## A search among crystals of space group Pnma for a prescribed formation energy

Calculations with LDA in CP2K are used to identify which of 10 crystals of space group Pnma has a formation energy of -0.94 eV/atom, within 0.10 eV/atom. The candidates are treated one at a time.

The following table gives the mean atomic mass of every candidate, which is known in advance.

```
candidate  mean atomic mass (u)
ZrGa                         80
Sb2Se3                       96
InPO4                        35
ZrO2                         41
GeTe                        100
Ca3GeS                       45
LaScO3                       46
CuPS                         42
CdSnO3                       56
LaInO3                       60
```

For crystals of space group Pnma, earlier results indicate that the formation energy is mostly higher where the mean atomic mass is higher. The choice of the next candidate follows this.

The first candidate is Sb2Se3, whose formation energy comes out as -0.21 eV/atom.

As the value exceeds the target, the next candidate is chosen with a lower mean atomic mass. This is ZrGa (80 u), which yields -0.72 eV/atom.

The result lies above the target. Moving to a lower mean atomic mass, the next candidate is LaInO3, at 60 u, and it gives -2.76 eV/atom.

The search ends here without a match. Taken together with the guiding rule, the results so far place the mean atomic mass of the wanted crystal between 60 u and 80 u, yet none of the untried candidates falls in this interval. The closest result, obtained after three runs, was that of ZrGa, at -0.72 eV/atom.